# Finding the share of Se replaced by S that gives PtTeSe (single layer) a chosen mean nearest-neighbour distance

Calculations with PBEsol in SIESTA are used to find the share of Se replaced by S at which PtTeSe (single layer) has a mean nearest-neighbour distance of 2.555 Å, to within 0.004 Å. At settings other than 0, 25, 50, 75 and 100 %, no runs could be done.

At 0 %, the first calculation gives 2.604 Å. With the first run at the limit of the range and its value too high, only the settings on the far side were left to try. 50 % came next and gave 2.537 Å.

A linear estimate based on the last two runs points to about 37 %. We therefore run at 25 %, the closest available setting, and obtain 2.557 Å. This is within the tolerance, so the search ended after three runs.